**Matching a required volume per atom within crystals that contain tin**

I want to find which of the 10 crystals that contain tin reaches a volume per atom of 31.329 Å³, within 0.700 Å³. To answer this I calculate one candidate at a time with MACE-MPA-0 in MACE. The mean atomic mass of each candidate is known in advance, as listed here.

| candidate | structure | mean atomic mass (u) |
|---|---|---|
| Cu2SnBi | P-6m2 | 114 |
| Sr2RuSnO6 | P4/mcc | 49 |
| CdSnSeS | P4/mmm | 86 |
| Li2Sn2O5 | Ccc2 | 37 |
| Ni2PdSn | F-43m | 86 |
| SnTe2 | CdI2 type | 125 |
| CdSnTe2 | R-3m | 122 |
| Si3GeSn2C4 | R3m | 44 |
| Cd2Cu2Ag2GeSnSe8 | C2 | 87 |
| Ti2Sn | P6_3/mmc | 71 |

My choice follows a trend from earlier results for crystals that contain tin: a higher mean atomic mass mostly means a larger volume per atom.

1. The first candidate is Cd2Cu2Ag2GeSnSe8, with a volume per atom of 26.376 Å³.
2. Since the result is below the target, I picked a crystal with a higher mean atomic mass: Cu2SnBi, at 114 u. It gives 20.613 Å³.
3. Contrary to the rule, Cu2SnBi ends up further from the target. Mean atomic mass does not decide everything, and the search goes on. Since the result is below the target, I picked a crystal with a higher mean atomic mass: SnTe2, at 125 u. It gives 31.288 Å³.

This is the crystal I was looking for, so the search ends here.